We want to find the share of Li replaced by Na at which LiCl (rock salt) has a volume per atom of 16.21 Å³, within 0.30 Å³. The runs are done with PBEsol, using Quantum ESPRESSO. We should keep in mind that runs can only be made at the following settings: 0, 25, 50, 75 and 100 %.

The first run, at 75 %, gives 20.82 Å³.
The value is above the target. With a single point the direction is not yet known, so a second run follows at 25 %. It gives 17.96 Å³.
We are closer, though not yet there. Continuing to 0 %, we find 16.22 Å³.
This is within the tolerance, and the search is complete after three runs.